# Locating the pressure at which Sb (Pm-3m) reached the desired Fermi velocity

The search concerned Sb (Pm-3m): at which pressure would its Fermi velocity be 16.926 ×10⁵ m/s, within 0.030 ×10⁵ m/s? It was carried out with r2SCAN in GPAW 26.7.0. Only the settings 0, 2, 4, 6 and 8 GPa were open to calculation.

At 0 GPa, the first calculation yielded 16.612 ×10⁵ m/s. A value that was too low came from the first run, which had used the outermost setting. This left settings on a single side, and the run with 4 GPa that came next gave 16.946 ×10⁵ m/s. Since the value was within the tolerance, the search concluded, having required two runs in all. Interpolated between the runs, the setting for exactly 16.926 ×10⁵ m/s came out at about 3.76 GPa.